Which pressure gives OsAsP (Pmn2_1) a volume per atom of 15.83 Å³, within 0.03 Å³? Runs with MACE-MPA-0 in MACE 0.3.16 settle this. Only 0, 2, 4, 6 and 8 GPa may be used as settings for the runs.

The first run, at 0 GPa, gives 15.99 Å³. So far the result is too high, and pressure lowers the volume per atom. This points to 4 GPa, where we obtain 15.69 Å³. A straight line through the two latest results meets the target near 2.1 GPa, so the next run is at 2 GPa: 15.83 Å³. That lies within the tolerance, and the search is complete after three runs.

The following table sets out each run in turn, in the order in which the calculations were made.

| pressure (GPa) | volume per atom (Å³) |
|---|---|
| 0 | 15.99 |
| 4 | 15.69 |
| 2 | 15.83 |